Finding the pressure that gives NbWSi3Ge (Cm) a desired density

The aim here is to find the pressure at which NbWSi3Ge (Cm) has a density of 8.331 g/cm³ to within 0.010 g/cm³. We address this with MACE-MPA-0 in MACE. Runs are available at 0, 2, 4 and 8 GPa and at no other settings.

At 8 GPa, the starting point, the result is 8.616 g/cm³. The value so far is too high. Since pressure raises the density, the next run moved to 2 GPa, which gave 8.405 g/cm³. Following a straight line through the two most recent runs, we expect the target around -0.1 GPa. At 0 GPa, the nearest available setting, we obtain 8.327 g/cm³. This meets the target of 8.331 g/cm³ within the tolerance, which concludes the search.